To find out at which pressure the band gap of InB7N8 (Cmm2) equals 2.37 eV to within 0.01 eV, a series of rev-vdW-DF2 calculations was run in Quantum ESPRESSO 7.5. Only the settings 0, 2, 4 and 8 GPa were available for the runs.

The search begins at 0 GPa, where the result is 2.42 eV.

Run one used an end setting and came out too high. That leaves settings on one side only. Next is 2 GPa, which gives 2.37 eV. This meets the target of 2.37 eV within the tolerance, which brought the search to an end.